Which strain along [100] under uniaxial stress gives TaNbCoRu5 (Immm) a density of states near the Fermi level of 1.183 states/eV per atom within 0.004 states/eV per atom? Runs with PBEsol in VASP answer this. The structures used had been relaxed with PBE. Of all settings, only -3, -1.5, 0, +1.5 and +3 % can be used for runs.

Starting at 0 %, the result is 1.164 states/eV per atom. Too low, direction unknown from one run. Second run at −1.5 % gives 1.144 states/eV per atom. A straight line through the last two runs reaches the target at about +1.4 %. The nearest available setting, +1.5 %, gives 1.185 states/eV per atom. The search is complete after three runs, as this result lies within tolerance.